Take 9 films that contain aluminium. We look for an electron affinity of 3.9 eV, with a tolerance of 0.1 eV. We calculate one crystal after another with HSE06@PBE in GPAW. One point on the geometry. The structures come from an earlier relaxation with PBE. We start from what earlier calculations give us. That is the band gap of every candidate, listed below.

```json
[
  {"candidate": "Al2O3(11-20)", "crystal structure": "R-3", "film": "4.8 Å", "band gap (eV)": 5.13},
  {"candidate": "AlGa4P5(010)", "crystal structure": "Imm2", "film": "9.7 Å", "band gap (eV)": 1.66},
  {"candidate": "Al3SbAs2(11-20)", "crystal structure": "P3m1", "film": "8.3 Å", "band gap (eV)": 1.53},
  {"candidate": "AlGa4As5(010)", "crystal structure": "Cm", "film": "8.2 Å", "band gap (eV)": 1.68},
  {"candidate": "Al2CO(11-20)", "crystal structure": "P-6m2", "film": "5.2 Å", "band gap (eV)": 2.63},
  {"candidate": "Al2GaInP4(010)", "crystal structure": "Cm", "film": "6.0 Å", "band gap (eV)": 1.26},
  {"candidate": "Al4GaAs2P3(100)", "crystal structure": "Imm2", "film": "4.0 Å", "band gap (eV)": 2.82},
  {"candidate": "Al4GeO8(001)", "crystal structure": "C2/m", "film": "22.8 Å", "band gap (eV)": 3.69},
  {"candidate": "AlGa2Sb3(100)", "crystal structure": "Imm2", "film": "4.4 Å", "band gap (eV)": 1.68}
]
```

Earlier results give us a hint for films that contain aluminium. Those with a larger band gap mostly have a smaller electron affinity. We let this guide the choice.

1. We calculate Al4GaAs2P3(100) first and get 3.4 eV.
2. We fell short. So we pick AlGa2Sb3(100), which has a smaller band gap of 1.68 eV. The result is 3.6 eV.
3. Below target. We go to Al2GaInP4(010), with its smaller band gap of 1.26 eV, and get 4.7 eV.
4. Fit a line through the two latest results. It suggests a band gap of roughly 1.57 eV. Among the rest, Al3SbAs2(11-20) is closest with 1.53 eV. That gives 3.9 eV.

That result falls inside the tolerance. The search ends here with this crystal, after four runs.